## Determination of the biaxial strain in the (100) plane at which C4S3N5 (P-1) attains a target volume per atom

The aim is to find the biaxial strain in the (100) plane at which the volume per atom of C4S3N5 (P-1) equals 13.809 Å³ to within 0.020 Å³. Calculations were performed with rVV10 in the unnamed plane-wave code. Calculations are available only at -1, 0, +1 and +2 %.

The initial calculation at 0 % yields 13.550 Å³. Because stretching a crystal usually gives it more volume and the present value is too low, setting +1 % was taken next. It gave 13.677 Å³.

A linear estimate based on the last two runs gives about +2.0 %. Of the available settings, +2 % is closest. It yields 13.819 Å³. This meets the target within the tolerance, so the search terminates.